The search covers 11 crystals that contain tin. Target: a minimum direct gap of 3.46 eV, within 0.10 eV. Each run is one HSEsol calculation in the unnamed code for one candidate. Before these calculations, the structures had been relaxed with r2SCAN. Each candidate has a known mean atomic mass, as follows:

```
candidate           mean atomic mass (u)
Hf3SnPb2O9 (P-3m1)                 80.84
Si3Sn9O16 (C222)                   50.31
SnS2 (Fd-3m)                       60.94
LiInSnO4 (Pmc2_1)                  43.50
HgSnCO (R3m)                       86.83
ZnSnAs2 (P-4m2)                    83.48
NaInSnO4 (Pmc2_1)                  45.79
Sn4TeSe2S5 (Cm)                    76.72
Ge2SnN4 (R3m)                      45.71
Ti3SnPb2O9 (P-3m1)                 54.71
MgCu2SnS4 (I-4)                    49.79
```

In crystals that contain tin, mean atomic mass and minimum direct gap mostly move in opposite directions: a higher mean atomic mass goes with a smaller minimum direct gap. Earlier results show this, and we use it here. The search begins with Si3Sn9O16, which gives 1.95 eV. Too low. We move to a lower mean atomic mass and pick LiInSnO4, whose mean atomic mass is 43.50 u. This gives 3.63 eV. From a straight line through the two most recent points, a mean atomic mass of about 44.19 u is expected to meet the target. Among those left, Ge2SnN4 (45.71 u) is nearest, and its result is 2.26 eV. The search ends here without a match. The results so far and the search rule place the wanted mean atomic mass between 43.50 u and 45.71 u. No untried candidate falls in that range. The closest result is that of LiInSnO4, at 3.63 eV.